The aim is a volume per atom of 15.00 Å³ for In4NiCu7 (P-3m1), with a tolerance of 0.08 Å³. The required pressure is located by a series of PET-OMat-S calculations in UPET. The settings considered here are restricted to 0, 4, 8, 12 and 16 GPa.

The first run, at 16 GPa, yields 13.38 Å³. It is known that pressure lowers the volume per atom. With the current value too low, the calculation was therefore repeated at 8 GPa, which yielded 14.04 Å³. A straight line through the last two runs reaches the target at about -3.6 GPa. The nearest available setting, 0 GPa, gives 14.97 Å³. The result is therefore sufficiently close to the target of 15.00 Å³, and no further runs were needed.